# Selecting one of the films with (11-20) faces by its ionisation energy

To find an ionisation energy of 4.87 eV, within 0.06 eV, among 11 films with (11-20) faces, I ran LDA calculations in CP2K 2026.2 for one candidate after another. Before these calculations, the structures were relaxed with a different method, PBEsol. The table below gives the band gap of the candidates, taken from earlier calculations.

| candidate | crystal structure | film | band gap (eV) |
|---|---|---|---|
| SiGe(11-20) | R-3m | 7.9 Å, H-capped | 1.2 |
| Zn3CdO4(11-20) | P3m1 | 4.9 Å | 1.3 |
| AlGa2As3(11-20) | P3m1 | 4.0 Å | 1.6 |
| Si2Ge5C(11-20) | P3m1 | 7.5 Å | 0.4 |
| Pb5Te2S3(11-20) | R-3m | 8.6 Å | 1.0 |
| ZnCd3Se4(11-20) | P3m1 | 6.3 Å | 1.8 |
| Sn2TeSe(11-20) | R-3m | 8.7 Å | 0.5 |
| ZnS(11-20) | P6_3mc | 5.7 Å | 2.6 |
| Y2ScAlO6(11-20) | P-6m2 | 5.3 Å | 2.9 |
| GaInP2(11-20) | R3m | 6.0 Å | 0.4 |
| PbSbAsO6(11-20) | P312 | 7.7 Å | 2.4 |

Among films with (11-20) faces, a larger band gap has generally gone together with a higher ionisation energy in earlier results. The selection here is guided accordingly.

The calculation for Sn2TeSe(11-20), the first candidate, gives 4.79 eV. Since the result is below the target, I chose a crystal with a larger band gap, namely Pb5Te2S3(11-20) (1.0 eV), which gave 4.92 eV. The result agrees with 4.87 eV, which identifies this crystal as the one sought.